You wanted to know which of the 9 crystals that contain arsenic has a density of states near the Fermi level of 0.118 states/eV per atom, within 0.020 states/eV per atom. Since the density of states near the Fermi level has to be calculated for one candidate at a time, I ran them one after another with LDA in GPAW. For the structures, I took the ones previously relaxed with rev-vdW-DF2. The mean atomic mass was known beforehand for all candidates, and I have listed it in the table below.

| candidate | structure | mean atomic mass (u) |
|---|---|---|
| TlAuAsCl | P3m1 | 127.9 |
| Ge2As2O5 | P-3m1 | 41.7 |
| WMoAs2I2 | P-6m2 | 113.9 |
| AlBAsN | P3m1 | 31.7 |
| GaBAsN | P3m1 | 42.4 |
| Sn2AsI | Pmc2_1 | 109.8 |
| AlBAs2 | Cmm2 | 46.9 |
| Ni2AsPSe6 | Cm | 69.7 |
| InBAsN | P3m1 | 53.6 |

For crystals that contain arsenic, earlier results show the mean atomic mass and density of states near the Fermi level mostly rise together: where the mean atomic mass is higher, the density of states near the Fermi level is mostly higher as well. That guided the choice.

1. For InBAsN, the first one I calculated, the result was 0.273 states/eV per atom.
2. This was too high, which called for a lower mean atomic mass. I chose AlBAsN at 31.7 u, and the result was 0.131 states/eV per atom.

That makes this crystal the one being looked for, and the search stops here.